The ionisation energy of films with (010) faces and the closest match to a target

Which of 8 films with (010) faces has an ionisation energy of 7.3 eV, within 0.1 eV? The ionisation energy is calculated with r2SCAN in the unnamed code, one candidate at a time.

The band gap of each candidate is known from earlier calculations and is listed below.

| candidate | crystal structure | film | band gap (eV) |
|---|---|---|---|
| Sc2InN3(010) | Immm | 6.9 Å | 1.54 |
| SrSnS2(010) | P2_1/c | 11.7 Å | 2.02 |
| FeAsSe(010) | P2_1/c | 5.8 Å | 0.28 |
| Sc2TiSiO7(010) | Cm | 4.3 Å | 3.70 |
| Si7C(010) | Cm | 3.6 Å | 0.83 |
| ZrO2(010) | Pca2_1 | 10.1 Å | 3.82 |
| ZnCd2Hg2S5(010) | Cm | 4.1 Å | 2.09 |
| NaLi2Sc3N3Cl3(010) | Cm | 5.0 Å | 2.50 |

Among films with (010) faces, a larger band gap has mostly gone with a higher ionisation energy in earlier results, and the search uses this as a guide.

For the first candidate, NaLi2Sc3N3Cl3(010), the ionisation energy comes out as 5.0 eV. The value is too low. With a larger band gap of 3.82 eV, ZrO2(010) is next and gives 7.3 eV. The result lies within the tolerance, so this crystal is the one sought. The search took two runs.